Among 11 crystals that contain carbon, I looked for one with a density of 7.4 g/cm³ to within 0.3 g/cm³. The calculations were done with PET-OMat-S in UPET 0.3.1, one candidate at a time. The mean atomic mass of each candidate is already known and is listed below.

| candidate | structure | mean atomic mass (u) |
|---|---|---|
| VSi5C6 | P-4m2 | 21.95 |
| HfSiC2 | P-4m2 | 57.65 |
| SiPbC2 | R3m | 64.83 |
| ZrV5CN5 | P3m1 | 35.66 |
| TaNb2C3 | C2/m | 67.13 |
| Ti2GeC | P6_3/mmc | 45.09 |
| NbSiC2 | P-4m2 | 36.25 |
| Ca2Y2As2C | P-6m2 | 59.97 |
| Ta2Nb3CN4 | I4/mmm | 70.87 |
| Ti3Ta5C4 | P3m1 | 91.37 |
| Ni2TeCS2 | P2_1 | 53.52 |

What helps here is that, for crystals that contain carbon, earlier results show a higher mean atomic mass mostly going with a higher density. I picked candidates on that basis.

Starting with ZrV5CN5, the result was 6.4 g/cm³. Too low, so the search moved to a higher mean atomic mass. The next candidate, Ti2GeC with 45.09 u, gave 5.6 g/cm³. Against the rule of thumb, Ti2GeC took the result further from the target. So the mean atomic mass is only part of the picture, and the search continues. Since the result is below the target, I moved to a higher mean atomic mass and took HfSiC2 (57.65 u), which gave 7.2 g/cm³. That matches the target of 7.4 g/cm³ within the tolerance, so this is the crystal I was looking for. It took three runs to find it.